The aim was to find the biaxial strain in the (001) plane at which SrTe (rock salt) has a minimum direct gap of 2.30 eV, to within 0.01 eV, using PBEsol calculations in Quantum ESPRESSO. Calculations are available only at -1.5, 0, +1.5 and +3 %, so the answer is limited to these settings.

A first calculation at +1.5 % yields 2.32 eV. The value is above the target, but a single run gives no direction, so we tried -1.5 % next and obtained 2.20 eV.

Since the results at -1.5 % and +1.5 % bracket the target, the next run was at 0 %, in between. It gives 2.30 eV. That is close enough to the target, 2.30 eV, and the search stops here after three runs.